At which biaxial strain in the (11-20) plane does the mean nearest-neighbour distance of GaN (wurtzite) reach 1.9471 Å, within 0.0010 Å? This is answered by calculations with PET-MAD-S 1.6+D3(BJ) in UPET 0.3.1. Only the settings -1.2, 0, +1.2 and +2.4 % can be computed.

At 0 %, the starting point, the result is 1.9394 Å. Result so far: too low. Physical basis for the next step: stretching a crystal usually moves its atoms apart. Next setting: +2.4 %, giving 1.9546 Å. A straight line through the last two points puts the target near +1.2 %. We run at +1.2 %, the nearest available setting, and obtain 1.9470 Å. The target is reached within the tolerance after three runs, and the search ends here.